We sought the pressure at which the density of KLiTe (P4/nmm) reaches 3.78 g/cm³ within 0.02 g/cm³, using vdW-DF-C09 calculations in SIESTA. Calculations are available only at the following settings: 0, 1, 2 and 4 GPa.

The search started at 0 GPa with a result of 3.29 g/cm³. It is known that pressure raises the density. As the value so far was too low, the search moved to 1 GPa, where the result was 3.43 g/cm³. A linear estimate from the last two results places the target near 3.5 GPa. At the closest available setting, 4 GPa, we obtain 3.77 g/cm³. With the target of 3.78 g/cm³ reproduced within the tolerance, the search is complete.